Finding a crystal with a given minimum direct gap among crystals of three elements

The task is to find, among 12 crystals of three elements, one whose minimum direct gap equals 3.093 eV within 0.100 eV. Calculations with LDA in VASP 6.6.1 are done one candidate at a time. For each candidate, the mean nearest-neighbour distance has already been calculated. We collect these values here.

| candidate | mean nearest-neighbour distance (Å) |
|---|---|
| BaSrO2 (R-3m) | 2.611 |
| La2SO2 (P-3m1) | 2.504 |
| CsPbF3 (cubic perovskite) | 2.560 |
| In4AsP3 (Amm2) | 2.536 |
| ZrHfO4 (I-4m2) | 2.044 |
| ZnGeN2 (R-3m) | 2.062 |
| BiVO4 (I4_1/amd) | 1.821 |
| TaAlO4 (P-4m2) | 1.902 |
| MgHgTe2 (R3m) | 2.771 |
| Al3BP4 (R3m) | 2.204 |
| HfRhP (half-Heusler) | 2.538 |
| Al3Sb2As (I-4m2) | 2.564 |

For crystals of three elements, earlier results indicate that the mean nearest-neighbour distance and the minimum direct gap tend to move in opposite directions. This informs which candidate to try.

A first calculation, for ZnGeN2, gives a minimum direct gap of 1.054 eV. Too low. We move to a smaller mean nearest-neighbour distance and select TaAlO4, with 1.902 Å. There the value is 2.997 eV. With this result the target is met. The search ends here.